The target is a mean nearest-neighbour distance of 1.748 Å for SiO2 (rutile), with a tolerance of 0.001 Å. We vary the thickness of a film with (100) faces and calculate each setting with SevenNet-l3i5+D3(BJ) in SevenNet. The choice is limited to 6.3, 8.4, 10.5 and 12.6 Å. Runs at other settings are not possible.

Our starting point is 6.3 Å, which gives 1.731 Å. Since the first run, at the very edge of the range, fell short of the target, the search could only move one way. The run at 10.5 Å followed and returned 1.744 Å. The result moved toward the target without reaching it. Going further, to 12.6 Å, gives 1.748 Å. Since this is within the tolerance, we stop here.